Searching crystals that contain palladium for a chosen density

The search covers 12 crystals that contain palladium. Its aim is a density of 6.10 g/cm³, within 0.20 g/cm³. Each step is one calculation with PBEsol in the unnamed code. The mean atomic mass of each candidate is already known. The table lists it.

| candidate | mean atomic mass (u) |
|---|---|
| TiPdSi2 (Pmc2_1) | 53 |
| Nb2Pd (P4/nmm) | 97 |
| InAu4Pd7 (P-43m) | 137 |
| Pd2Pt2SiGe (P-6m2) | 117 |
| Pd4Ir4Si5Ge3 (Pm) | 97 |
| FeNi3Pd3Pt (P-4m2) | 93 |
| MnPd2 (Pnma) | 89 |
| Ni3PdSi3Ge (Pm) | 55 |
| PdPt3TeSe3 (Pm) | 132 |
| Co3Ni4Pd8Pt (R3m) | 91 |
| AlCuPd2 (Pmmm) | 76 |
| PdSe (NiAs type) | 93 |

Earlier results for crystals that contain palladium show a trend. Those with a higher mean atomic mass mostly have a higher density. This guides the choice of candidate.

First, Ni3PdSi3Ge is calculated. It gives 7.10 g/cm³. The target is lower. Hence TiPdSi2 is tried, whose mean atomic mass is lower at 53 u. Its value is 6.04 g/cm³. With this result the search is complete after two runs. This crystal is the answer.